Which of 9 films that contain platinum has a minimum direct gap of 1.567 eV, within 0.060 eV? The minimum direct gap is calculated with PBE in Quantum ESPRESSO, one candidate at a time.

The table lists the mean nearest-neighbour distance of every candidate, taken from earlier calculations.

| candidate | crystal structure | film | mean nearest-neighbour distance (Å) |
|---|---|---|---|
| PdPtS2(100) | P2/m | 9.2 Å | 2.30 |
| K2PtCl6(111) | Fm-3m | 5.8 Å | 2.55 |
| TiPtSi(110) | half-Heusler | 10.4 Å | 2.49 |
| Cs2PtI3Cl3(11-20) | R3m | 4.0 Å | 2.72 |
| Pt3Ge2(100) | Cmcm | 3.5 Å | 2.40 |
| Na2PtO2(010) | Immm | 4.6 Å | 2.14 |
| PtTeSe(11-20) | P-3m1 | 3.9 Å | 2.50 |
| K2PtBr6(111) | Fm-3m | 6.1 Å | 2.71 |
| Zr2NiPtSn2(11-20) | R3m | 4.4 Å | 2.55 |

Earlier results for films that contain platinum show that those with a larger mean nearest-neighbour distance mostly have a larger minimum direct gap. This trend guides the choice of candidates, and it applies only to films that contain platinum. The first candidate is Zr2NiPtSn2(11-20), with a minimum direct gap of 0.310 eV. Below target, so a larger mean nearest-neighbour distance is needed. Cs2PtI3Cl3(11-20), at 2.72 Å, gives 1.631 eV. A linear estimate through the last two points gives a mean nearest-neighbour distance of about 2.71 Å, so K2PtBr6(111), at 2.71 Å, is next. It yields 1.605 eV. This crystal is the one sought, and the search ends after three runs.